Adjustment of thickness of a film with (110) faces to set the electron affinity of NbNO (I4_1md)

The aim was to find the thickness of a film with (110) faces at which the electron affinity of NbNO (I4_1md) reached 4.541 eV, within 0.008 eV. This was answered with PBE calculations in GPAW 26.7.0. No runs were possible between or beyond the listed settings, which were 5.6, 7, 8.4 and 9.7 Å.

At 7 Å, the first run gave 4.467 eV. The result fell short of the target, but a single run gave no direction. A second run at 9.7 Å gave 4.619 eV.

The results at 7 Å and 9.7 Å bracketed the target. A run at 8.4 Å, between them, gave 4.540 eV. This was close enough to 4.541 eV, and the search was closed after three runs.